The question addressed here is which of 12 crystals that contain tungsten has a minimum direct gap of 1.944 eV, within 0.040 eV. The minimum direct gap is calculated with HSE06 in VASP for one candidate at a time. The geometries were not relaxed anew here, but taken from an earlier relaxation with PBE+D3(BJ). Already known for each candidate is the mean atomic mass, which the following table lists.

```
candidate        mean atomic mass (u)
W3MoSe8 (Pmm2)                    107
Cu2WS4 (P-42m)                     63
WSeS (P-3m1)                       98
WS3 (P-42_1m)                      70
WMoS4 (Pm)                         68
W2Te3Se (P3m1)                    138
W3MoTe3Se5 (Pm)                   119
WMoSe4 (Pmma)                      99
W2Se3S (Cm)                       106
W3MoSe8 (P-6m2)                   107
CrWSe2S2 (P3m1)                    76
W2SeS3 (P2_1/m)                    90
```

Previous results for crystals that contain tungsten suggest an opposing trend: where the mean atomic mass is higher, the minimum direct gap is mostly smaller, and the search draws on this. The first crystal calculated is WMoS4, which gives 2.140 eV. The result is too high, so a candidate with a higher mean atomic mass is needed, and CrWSe2S2, at 76 u, gives 1.002 eV. A straight line through the last two results puts the target at a mean atomic mass of about 69 u. Among the remaining candidates, WS3 comes nearest, with 70 u, and it gives 1.863 eV. After three runs, the search ends without a match. Taken together with the rule that guided the selection, the results so far place the wanted crystal at a mean atomic mass between 68 u and 70 u, yet none of the candidates still untried falls within that interval. The closest result obtained was that of WS3, at 1.863 eV.